The aim is to identify the strain along [0001] under uniaxial stress for which the volume per atom of GaInSb2 (R3m) equals 33.069 Å³ to within 0.030 Å³. This is addressed by calculations with VASP 6.6.1 at the PBE level. The set of settings for which runs are possible is limited to -1, 0, +1 and +2 %.

Starting at 0 %, the calculation yields 33.266 Å³. The last value was found to be too high. This points to the side of -1 %, because stretching a crystal usually gives it more volume, and a value of 33.079 Å³ was obtained with that setting. Since the deviation from 33.069 Å³ is within the tolerance, this setting was accepted and the search was terminated after two runs.